The question is at what biaxial strain in the (001) plane the Fermi velocity of InPd (CsCl type) equals 8.717 ×10⁵ m/s, give or take 0.030 ×10⁵ m/s. Each run is a PBE calculation in CP2K. Keep in mind that runs are restricted to 0, +1, +2 and +3 %.

A first run at 0 % comes out at 8.907 ×10⁵ m/s. Too high on the first run, at the edge of the range. Only one direction is left to search. With +2 %, the result is 8.768 ×10⁵ m/s.

Drawing a straight line through the last two results gives roughly +2.7 %. The nearest setting we can use is +3 %, and it gives 8.641 ×10⁵ m/s. Between +2 % and +3 % there are no other settings, and the target of 8.717 ×10⁵ m/s lies between their results. Neither result is within the tolerance, so no setting fits. The best we have is +2 %, giving 8.768 ×10⁵ m/s. A linear estimate places the target near +2.4 %.